The question addressed here is what biaxial strain in the (001) plane gives CsPbF3 (cubic perovskite) a mean nearest-neighbour distance of 2.615 Å, allowing a deviation of 0.002 Å. It is answered by calculations with PBEsol in GPAW 26.7.0. The setting may take the values -1.5, -0.75, 0, +0.75 and +1.5 % and no others.

Starting at 0 %, the calculation returns 2.601 Å. The result up to this point is too low. Given that stretching a crystal usually moves its atoms apart, the setting +0.75 % is taken next, and it gives 2.606 Å.

A straight line through the last two runs reaches the target at about +2.10 %. The nearest available setting, +1.5 %, gives 2.614 Å. This result is close enough to the target, within the stated tolerance, and the search ends at this point.